Goal: find the pressure that brings the lattice parameter a of ZrHf2SiO8 (Cm) to 15.66 Å within 0.08 Å, using PET-OMat-S calculations in UPET 0.3.1. Only the following settings can be run: 0, 2.5, 5, 7.5 and 10 GPa.

A first calculation at 10 GPa yields 14.06 Å. The value so far is too low. Since pressure usually shortens the lattice parameters, I moved to 7.5 GPa, which gave 14.33 Å. Since the change went the right way but fell short, the next setting is 5 GPa, further along. Result: 14.63 Å.

That step went the right way but not far enough, so I moved on to 0 GPa. It gives 15.71 Å. The result is within tolerance of the target, so no further runs are needed. Total: four runs. If I interpolate between the runs, 15.66 Å itself would fall at about 0.23 GPa.